The aim of this search is to find the biaxial strain in the (001) plane at which the in-plane stress of Ti2N (I4_1/amd) reaches 4.437 GPa, within 1.000 GPa. The question is answered with PBEsol calculations in VASP. The calculations are possible at the settings -2, -1, +1 and +2 % and at no others.

Starting at +2 %, the calculation returns 8.616 GPa. More stretching needs more tensile stress, as is known from physics. With the current value too high, this fixes the side on which the next setting lies, and -1 % was therefore run. Its result was -5.171 GPa. By a linear estimate from the two most recent runs, the target lies at about +1.1 %. The calculation at the nearest available setting, +1 %, gives 4.591 GPa. This is close enough to the target to end the search, which took three runs in total.